We want to know the share of P replaced by As at which Cs4Sb3P3 (Cm) has a volume per atom of 45.84 Å³, to within 0.07 Å³. The runs below were done with PET-OMat-S in UPET. Results can be looked up for the settings 0, 33.3, 66.7 and 100 %, but not for any intermediate setting.

We start at 66.7 %, which gives 46.30 Å³.

This value is too high. With only one run we cannot tell in which direction to move, so we try 33.3 % next and get 45.85 Å³. This is within the tolerance, so the search stops here.